Among 12 crystals that contain gallium, the aim was a Young's modulus of 111.21 GPa to within 3.00 GPa. Each candidate was calculated in turn with PET-OMAD-S in UPET. Earlier calculations had given the formation energy for every candidate, as listed below.

```
candidate,structure,formation energy (eV/atom)
Al3Ga2Sb3As2,Cm,-0.20
Ga4Bi2SbP,I-42m,-0.06
ZnAlGaSe4,I-4,-0.70
Sc2AlGa3,R-3m,-0.55
Ga6Sb5As,Cm,-0.14
Ga4In3Sb7,R3m,-0.08
AlGa2P3,I-4m2,-0.46
Ga4SbAsP2,Pm,-0.27
Ga2PN,R3m,-0.25
Sc2Al3Ga2N7,Cm,-1.17
AlGa2InP4,P-42m,-0.38
Ga2In4AsP5,Pm,-0.25
```

For crystals that contain gallium, a higher formation energy had mostly come with a lower Young's modulus in earlier results, so the search followed that trend. The search began with Sc2AlGa3, at 140.25 GPa. The result was above the target, so AlGa2P3 came next, at a higher formation energy of -0.46 eV/atom. It gave 111.29 GPa. It met the target of 111.21 GPa, so no further crystals were examined.